# A target maximum zone-centre phonon frequency without LO shift among crystals of space group P4/mmm that contain oxygen

Which of 12 crystals of space group P4/mmm that contain oxygen has a maximum zone-centre phonon frequency without LO shift of 537.1 cm⁻¹, within 10.0 cm⁻¹? We calculate the maximum zone-centre phonon frequency without LO shift for one candidate at a time with PET-OMat-S in UPET. Before starting, we gather the bulk moduli of the candidates from earlier calculations, as shown in the table below.

| candidate | bulk modulus (GPa) |
|---|---|
| LaCrSO2 | 129 |
| MoSeO2 | 121 |
| CaFe2PbO6 | 132 |
| LaEuTi2O6 | 175 |
| SrFe2PbO6 | 128 |
| Sr2ZrTaO6 | 164 |
| WTeO6 | 182 |
| La2AlCoO6 | 177 |
| TiRuPb2O6 | 167 |
| WSO6 | 154 |
| Sr2TaVO6 | 153 |
| WSeO6 | 146 |

Previous results for crystals of space group P4/mmm that contain oxygen point to a simple trend, in which those with a higher bulk modulus mostly also have a higher maximum zone-centre phonon frequency without LO shift. The choice of candidates follows this trend.

1. The first candidate is La2AlCoO6, and its maximum zone-centre phonon frequency without LO shift comes out as 653.6 cm⁻¹.
2. The result is above the target, so we pick a crystal with a lower bulk modulus. WSO6, at 154 GPa, gives 813.8 cm⁻¹.
3. The rule of thumb fails for WSO6, whose result lies further from the target. So the bulk modulus is not all that counts. We continue. To bring the result down, we choose MoSeO2, whose bulk modulus is lower at 121 GPa. The calculation gives 541.5 cm⁻¹.

With this result inside the tolerance, the search has found its crystal after three runs.